# Locating the biaxial strain in the (001) plane at which BaSn2PbO6 (Amm2) attains a prescribed density

For BaSn2PbO6 (Amm2), the aim is to find the biaxial strain in the (001) plane at which the density comes to 7.971 g/cm³ within 0.020 g/cm³. Calculations with vdW-DF-C09, carried out in SIESTA, settle the matter. Runs are possible at no settings other than -1.6, -0.8, 0, +0.8 and +1.6 %, so the question can be answered only to within the spacing of this set.

At 0 %, the starting point, the result is 7.876 g/cm³. It is known that stretching a crystal usually lowers its density. With the current value too low, this fixes the side on which the search must continue, and the run with −0.8 % returned 7.962 g/cm³. That is close enough to 7.971 g/cm³, so no further run is needed.